Screening crystals of space group C2/m for a chosen volume per atom

We seek a crystal among 13 crystals of space group C2/m with a volume per atom of 9.2 Å³, within 0.8 Å³. The volume per atom is computed for one candidate at a time. The calculations use PET-OMAD-S in UPET. The mean atomic mass is known for all candidates. The table gives it.

```
candidate	mean atomic mass (u)
Ta5NbC6	89.14
Y2Sc3N5	38.27
Ca6AsP2I3	63.17
Ge4Te2SeS	82.09
ZnSn2Pb3Te6	140.83
Ge5Sn2S7	58.93
K4Ag2AsP	59.75
Li2CdSiO4	27.30
KCu3S2	48.98
ZrTi2Mo2N5	44.89
Ag2SbPS4	62.09
Zr2HfTi3N6	49.05
VWSi4	57.85
```

The choice rests on earlier results for crystals of space group C2/m. There, a higher mean atomic mass mostly comes with a larger volume per atom. First candidate: ZnSn2Pb3Te6, with a volume per atom of 30.7 Å³. This is too high. So a crystal with a lower mean atomic mass comes next. That is K4Ag2AsP, with a mean atomic mass of 59.75 u. It gives 28.1 Å³. The value is too high. We choose Li2CdSiO4, whose mean atomic mass is lower, at 27.30 u. It returns 9.6 Å³. That is the crystal we wanted. The search took three runs.